Computational screening of cadmium-doped crystals that contain selenium by change in volume per atom

The aim is a change in volume per atom of −0.8 % (within 0.1 %) among 10 cadmium-doped crystals that contain selenium. r2SCAN+rVV10 calculations in the unnamed plane-wave code treat one candidate at a time. From earlier calculations, the distance to the site's neighbours of every candidate is already known and is given in the following table.

| candidate | crystal structure | defect | mean distance to neighbours (Å) |
|---|---|---|---|
| Cu2ZnSnSe4 | I-4 | Cd-doped, cell of 32 atoms | 2.608 |
| In3AgP2Se2 | P-4m2 | Cd-doped, cell of 32 atoms | 2.544 |
| GeSe | Pnma | Cd-doped, cell of 32 atoms | 2.652 |
| Ge3Sb2Se6 | R3m | Cd-doped, cell of 33 atoms | 2.832 |
| CuBSe2 | I-42d | Cd-doped, cell of 40 atoms | 2.572 |
| MgMnCr4Se8 | F-43m | Cd-doped, cell of 28 atoms | 2.741 |
| Ge2Sb4Te7Se | Cm | Cd-doped, cell of 28 atoms | 3.005 |
| MgSe | zinc blende | Cd-doped, cell of 54 atoms | 2.640 |
| InSe | P6_3/mmc | Cd-doped, cell of 32 atoms | 2.669 |
| ZnSe | zinc blende | Cd-doped, cell of 54 atoms | 2.595 |

Within cadmium-doped crystals that contain selenium, previous results link a larger distance to the site's neighbours mostly to a smaller change in volume per atom. The next candidate is chosen with this in mind. The calculation for Cd-doped MgSe comes first and returns 0.3 %. Since the value is too high, Cd-doped MgMnCr4Se8 is tried next, having a larger distance to the site's neighbours of 2.741 Å. It yields 1.7 %. For Cd-doped MgMnCr4Se8, the value departs from the target despite the guidance from distance to the site's neighbours. Other factors evidently matter, and the search goes on. A larger distance to the site's neighbours is needed, and Cd-doped Ge2Sb4Te7Se (3.005 Å) is calculated next, returning −1.5 %. A smaller distance to the site's neighbours is needed, and Cd-doped Ge3Sb2Se6 (2.832 Å) is calculated next, returning −0.7 %. This identifies the crystal sought, which concludes the search.